The goal is a volume per atom of 13.861 Å³, within 0.300 Å³, among 13 crystals that contain zirconium. We calculate candidates one by one with PBE in VASP.

Below, each candidate comes with its known mean atomic mass.

| candidate | structure | mean atomic mass (u) |
|---|---|---|
| ZrHfTi2Si8 | Cm | 49 |
| LaZr2CuO6 | P4/mmm | 48 |
| Zr6Sn2B | P-62m | 88 |
| ZrGeO4 | P4/nbm | 38 |
| ZrVMo2 | P2/m | 84 |
| LiZr2AsO6 | P4/mmm | 36 |
| ZrRu2W | P4/mmm | 119 |
| ZrTiGe2O8 | P2 | 34 |
| ZrVMo2Si4 | Pmm2 | 56 |
| YZrB4 | Immm | 37 |
| BaZrNbPbO6 | P4mm | 62 |
| ZrNi3C4 | P6_3/m | 39 |
| Zr3Ta3Ga4 | Amm2 | 110 |

We choose candidates using a trend from earlier results for crystals that contain zirconium: where the mean atomic mass is higher, the volume per atom is mostly larger. First comes ZrRu2W, with a result of 16.504 Å³. Too high, so we pick Zr6Sn2B, with a lower mean atomic mass of 88 u, and get 20.928 Å³. Zr6Sn2B moves the result away from the target, which shows the limits of the mean atomic mass as a guide. Since the value is too high, we try ZrTiGe2O8, which has a lower mean atomic mass (34 u). It gives 12.022 Å³. From the last two points, a straight line gave about 45 u for the mean atomic mass at the target. LaZr2CuO6, with 48 u, was nearest among those left and gave 13.983 Å³. That makes this crystal the one we want, and we stop here.